To find out at which biaxial strain in the (100) plane the volume per atom of Si5GeSn2 (Pm) equals 24.70 Å³ within 0.07 Å³, a series of LDA runs was made in VASP 6.6.1. The available runs cover 0, +1.5, +3 and +4.5 %, and nothing in between or beyond.

A first calculation at 0 % comes out at 23.20 Å³. So far the result is too low. We know that stretching a crystal usually gives it more volume, so the search moves to +3 %. That run gives 24.20 Å³. Drawing a straight line through the last two results puts the target near +4.5 %. The nearest setting we can use is +4.5 %, with a result of 24.69 Å³. That counts as a match for the target, and the search ends here after three runs.